Runs with LDA in Quantum ESPRESSO 7.5 are used to find the strain along [0001] under uniaxial stress at which InAlN2 (P3m1) reaches a mean nearest-neighbour distance of 1.933 Å. A deviation of up to 0.001 Å is accepted. Calculations can be done for -1, -0.5, 0, +0.5 and +1 % and for no other setting.

The first run, at 0 %, gives 1.935 Å. So far the result is too high. Since stretching a crystal usually moves its atoms apart, the next run uses -1 %. The result is 1.930 Å. Drawing a straight line through the last two results gives about -0.40 %. The nearest setting we can use is -0.5 %. There the value is 1.933 Å. This result meets the target. The search stops after three runs.

The table below lists all runs in the order they were made.

```
strain (%)  mean nearest-neighbour distance (Å)
0                                         1.935
-1                                        1.930
-0.5                                      1.933
```